## Finding the pressure that gives GaAlN2 (R3m) the wanted minimum direct gap

The question is at which pressure the minimum direct gap of GaAlN2 (R3m) reaches 4.30 eV, within 0.01 eV. We answer it with G0W0@PBEsol calculations in VASP 6.6.1. We took the structures as relaxed with PBEsol and then ran the calculations on them. Runs exist for 0, 1.5, 3 and 4.5 GPa. Those are the only settings we can pick from.

We start at 0 GPa and get 4.11 eV. So the opening run was at the edge of the range, and it gave too low a value. There is no room to go further out, which means every remaining candidate is on one side. We take 3 GPa next and get 4.24 eV. A linear estimate from the last two points puts the target near 4.4 GPa. So we go to 4.5 GPa, the closest available setting, and get 4.30 eV. With 4.30 eV at 4.5 GPa, the target is met, after three runs altogether.